The ionisation energy of sheets that contain selenium: a search for a set value

Which of 8 sheets that contain selenium has an ionisation energy of 5.58 eV, within 0.03 eV? We calculate the ionisation energy for one candidate at a time, with r2SCAN+D4 in VASP 6.6.1. The crystal structures were relaxed beforehand with r2SCAN+D3(BJ).

Below is the band gap of each candidate, as found in earlier calculations.

```json
[
  {"candidate": "In4Se3S", "form": "2 layers", "band gap (eV)": 1.610},
  {"candidate": "BiSbTe2Se", "form": "2 layers", "band gap (eV)": 0.716},
  {"candidate": "BiSbTeSe2", "form": "single layer", "band gap (eV)": 1.144},
  {"candidate": "Sb2Se3", "form": "single layer", "band gap (eV)": 0.784},
  {"candidate": "Bi2TeSe2", "form": "2 layers", "band gap (eV)": 1.097},
  {"candidate": "Sb4Te3Se3", "form": "2 layers", "band gap (eV)": 0.536},
  {"candidate": "GaSe", "form": "3 layers", "band gap (eV)": 1.830},
  {"candidate": "TeSeO6", "form": "2 layers", "band gap (eV)": 3.009}
]
```

The band gap helps us here. In earlier results for sheets that contain selenium, crystals with a larger band gap mostly also had a higher ionisation energy. The first candidate is TeSeO6. Its ionisation energy comes out as 9.55 eV. The value is above the target. Next comes Sb2Se3, whose band gap is smaller at 0.784 eV. The result is 5.57 eV. The result is close enough to 5.58 eV, and the search stops here.